**Choice of the strain along [1-100] under uniaxial stress for a prescribed transverse strain of Al2CuIr (P6_3mc)**

We determine the strain along [1-100] under uniaxial stress at which the transverse strain of Al2CuIr (P6_3mc) reaches 0.4 % within 0.1 %, using PBEsol calculations in VASP. Calculations are available only at the following settings: -2.4, -1.2, +1.2 and +2.4 %.

Starting at +2.4 %, the calculation returns −0.7 %. The current value is too low. Since a crystal that is stretched in one direction usually shrinks across it, the next run uses +1.2 % and gives −0.3 %.

The linear estimate is −0.9 %. The nearest setting, −1.2 %, is calculated next and gives 0.4 %. With this result inside the tolerance, the search concludes after three runs.

The following table gives each run described above, in the order in which it was made.

```
strain (%)  transverse strain (%)
2.4                          −0.7
1.2                          −0.3
−1.2                          0.4
```